Calculations with PBE in the unnamed code seek the thickness of a film with (11-20) faces at which the mean nearest-neighbour distance of WN (WC type) equals 2.1580 Å, within 0.0030 Å. Runs can be made at 5.7, 8.6, 11.5 and 14.3 Å only.

The first run is made at 11.5 Å. The result is 2.1476 Å. The value is too low. With only one run, the direction is unclear. A run at 14.3 Å gives 2.1599 Å. The value is within the tolerance of the target, so the search stopped.